ScIr (CsCl type): share of Sc replaced by Al needed for a given Grüneisen parameter

Goal: find the share of Sc replaced by Al at which the Grüneisen parameter of ScIr (CsCl type) reaches 2.011, within 0.020. Calculated with PBEsol in VASP. The available settings are 0, 25, 50, 75 and 100 %. Nothing in between can be run.

First run at 50 %: 1.961. Value too low so far. Direction unknown, so tried 25 %. Got 1.849. Wrong direction. Next: 75 %, on the other side. It gives 2.022. That is within the tolerance. We stop here.

Here are the runs in the order they were done.

```
share replaced (%),Grüneisen parameter at 300 K
50,1.961
25,1.849
75,2.022
```